**Pressure as a control on the lattice parameter a of Si3C (R3m)**

Calculations with PBE in the unnamed plane-wave code are used to determine the pressure at which Si3C (R3m) has a lattice parameter a of 2.9917 Å, to within 0.0200 Å. No settings other than 0, 5, 10, 15 and 20 GPa were considered in the runs.

Starting at 0 GPa, the result is 3.4036 Å. The current value is too high, and the physics offers a clear guide here: pressure usually shortens the lattice parameters. Following this, the search turns to 5 GPa, where the value is 3.2747 Å.

Fitting a straight line to the last two results gives an estimate of about 16.0 GPa. The nearest available choice is 15 GPa, where the calculation returns 3.1647 Å. The direction was correct, though the step was not large enough. At 20 GPa, further on, the value is 2.9943 Å. With the result now inside the tolerance, the search ends. It required four runs in all.